Finding the biaxial strain in the (010) plane that gives HfNiIr2Si4 (Pm) a target density

We looked for the biaxial strain in the (010) plane that brings the density of HfNiIr2Si4 (Pm) to 10.18 g/cm³ (tolerance 0.02 g/cm³), calculating with PBE in CP2K. We can carry out calculations at -1.6, -0.8, 0, +0.8 and +1.6 %, and at no other settings.

Starting at −0.8 %, we obtain 10.42 g/cm³. Stretching a crystal usually lowers its density, as is well established. With the value too high, the search moves to +0.8 % and obtains 10.26 g/cm³. The last two points, joined by a straight line, meet the target at about +1.60 %. We used +1.6 %, the nearest setting, which gives 10.18 g/cm³. This is close enough to 10.18 g/cm³, and the search ends after three runs.